Calculations with PBEsol in VASP are used to determine the biaxial strain in the (0001) plane at which LaYScAlO6 (R3) reaches a maximum zone-centre phonon frequency without LO shift of 684 cm⁻¹, allowing a deviation of 2 cm⁻¹. Calculations are available only at -0.8, 0, +0.8 and +1.6 %, so the answer can be given only in terms of these settings.

The first run, at 0 %, gives 712 cm⁻¹. This is too high, and a single run does not show in which direction the setting should move, so a second run is made at +0.8 %, giving 697 cm⁻¹.

A straight line through the last two runs reaches the target at about +1.49 %. The nearest available setting is +1.6 %, which gives 683 cm⁻¹. No further calculation is required, as this result already lies within the tolerance.